The aim here is to find the strain along [110] under uniaxial stress at which SrSe (rock salt) attains a band gap of 1.91 eV, to within 0.01 eV. The answer comes from calculations with PBEsol, run in VASP 6.6.1. Within this study, a crystal can be computed at -2.4, -1.6, -0.8 and 0 % only.

At 0 %, the starting point, the calculation returns 2.02 eV. With the extreme setting of the first run giving too high a result, every remaining candidate lay on a single side of it. Of these, -0.8 % was tried next, and the calculation returned 1.99 eV. A straight line through the last two runs reaches the target at about -2.93 %. The nearest available setting is -2.4 %, which gives 1.91 eV. The result falls within the tolerance, which concludes the search.